# Finding the share of In replaced by Ga that gives Y2Sc2In3N7 (Imm2) a target lattice parameter b

At which share of In replaced by Ga does the lattice parameter b of Y2Sc2In3N7 (Imm2) reach 4.738 Å, within 0.004 Å? We answer this with a series of PET-OMat-S calculations in UPET. Runs were possible at 0, 33.3, 66.7 and 100 % and at no other settings, which limits the question to these points.

At 0 %, the initial run gives 4.771 Å. With the first run at a limit of the range and its value too high, the search could move in one direction only. It turned next to 33.3 %, and the result was 4.737 Å. The result falls within the tolerance, which ends the search after two runs.